Finding a crystal with a given electron affinity among films with (11-20) faces

We now ask which of 14 films with (11-20) faces has an electron affinity of 4.17 eV, within 0.08 eV, calculating the electron affinity for one candidate at a time with HSE06 in VASP. The crystal structures used here had been relaxed beforehand with PBEsol.

The following table summarises the band gap for all candidates, as obtained in earlier calculations.

| candidate | crystal structure | film | band gap (eV) |
|---|---|---|---|
| AlGaInP3(11-20) | P3m1 | 9.9 Å | 1.688 |
| NaLi5P2(11-20) | P3m1 | 10.8 Å | 1.837 |
| Ga3SbAsP(11-20) | P3m1 | 8.1 Å | 1.478 |
| SiGe(11-20) | P3m1 | 5.9 Å, H-capped | 2.189 |
| AlGaPN(11-20) | P3m1 | 5.3 Å | 2.002 |
| AlGaSbP(11-20) | P3m1 | 16.4 Å | 1.096 |
| ZnS(11-20) | R3m | 3.8 Å | 4.232 |
| TiSiC2(11-20) | P3m1 | 9.7 Å | 1.744 |
| Ge2TeSe(11-20) | R3m | 10.1 Å | 0.941 |
| BN(11-20) | wurtzite | 6.4 Å | 5.034 |
| KScO2(11-20) | R-3m | 9.6 Å | 3.688 |
| Sc2InCu3O6(11-20) | – | 10 Å, In at the surface | 2.038 |
| MgCdSeS(11-20) | R3m | 4.2 Å | 3.605 |
| CsRbSnF6(11-20) | P3m1 | 12.4 Å | 7.352 |

Within films with (11-20) faces, earlier results show that a smaller electron affinity is mostly found together with a larger band gap, and we let this guide the choice.

Our first choice is SiGe(11-20), for which we obtain 2.97 eV. To raise the result, a candidate with a smaller band gap is selected: Ge2TeSe(11-20) (0.941 eV), giving 4.09 eV. This crystal thus meets the target of 4.17 eV within the tolerance, and the search is complete after two runs.